We search 10 crystals that contain scandium for a mean nearest-neighbour distance of 2.63 Å. The tolerance is 0.01 Å. Candidates are calculated one at a time with r2SCAN+D3(BJ) in the unnamed plane-wave code.

Each candidate's mean atomic mass is known in advance, as follows:

\begin{tabular}{lr}
\hline
candidate & mean atomic mass (u) \\
\hline
Sc3AlN4 (Pm) & 27.23 \\
ScAlN2 (R-3m) & 24.99 \\
Sr2ScTaO6 (C2/c) & 49.71 \\
Sc2Si2O7 (P2\_1/m) & 23.46 \\
YSc2InN4 (I4/mmm) & 43.71 \\
Sc3ZnGaCdO8 (R3m) & 36.46 \\
ScAgO2 (P4/mmm) & 46.21 \\
ScAuO2 (P4/mmm) & 68.48 \\
Sc3InN4 (P-6m2) & 38.21 \\
ScTaSb2Cl2 (P2/m) & 90.05 \\
\hline
\end{tabular}

Earlier results on crystals that contain scandium help here. Where the mean atomic mass is higher, the mean nearest-neighbour distance is mostly larger. The next candidate is chosen on this basis.

Starting with Sc3InN4, we obtain 2.14 Å. The last result is too low. So the next candidate has a higher mean atomic mass: ScTaSb2Cl2, at 90.05 u. It gives 2.63 Å. This is the crystal we wanted. No further candidates are needed.